Target: a work function of 3.65 eV (within 0.07 eV) among 11 films with (111) faces. Candidates are calculated one at a time with PBE using Quantum ESPRESSO. Earlier calculations provide the mean nearest-neighbour distance for all candidates, as shown here.

| candidate | crystal structure | film | mean nearest-neighbour distance (Å) |
|---|---|---|---|
| Pt(111) | fcc | 20.6 Å | 2.80 |
| In2Pt(111) | antifluorite | 14.9 Å | 2.79 |
| Sn(111) | fcc | 8.4 Å | 3.21 |
| In(111) | bcc | 14.3 Å | 3.22 |
| LaIn3(111) | Cu3Au type | 11.1 Å | 3.32 |
| Mo(111) | bcc | 6.4 Å | 2.62 |
| Nb2Co3Ir3(111) | – | 9 Å, Co at the surface | 2.56 |
| Al2Pd(111) | – | 14 Å, Al at the surface | 2.54 |
| Tl(111) | bcc | 9.2 Å | 3.31 |
| Pd(111) | fcc | 13.7 Å | 2.79 |
| Au(111) | fcc | 7.2 Å | 2.94 |

Among films with (111) faces, a larger mean nearest-neighbour distance has mostly gone with a smaller work function in earlier results. The choice of the next candidate relies on this, within films with (111) faces only.

Nb2Co3Ir3(111) comes first and gives 4.51 eV. Above target, so a larger mean nearest-neighbour distance is needed. Au(111), at 2.94 Å, gives 5.20 eV. With Au(111), the result moved the wrong way despite its mean nearest-neighbour distance. Other factors play a part, and the search goes on. The next candidate, LaIn3(111), has a larger mean nearest-neighbour distance of 3.32 Å and gives 3.56 eV. By linear estimate from the last two results, the target lies near a mean nearest-neighbour distance of 3.30 Å. The closest remaining candidate, Tl(111) at 3.31 Å, gives 3.32 eV. Tl(111) goes against the expected trend and lands further from the target. The mean nearest-neighbour distance alone does not decide, and the search goes on. The next candidate, Sn(111), has a smaller mean nearest-neighbour distance of 3.21 Å and gives 3.63 eV. This crystal is the one sought, and the search ends after five runs.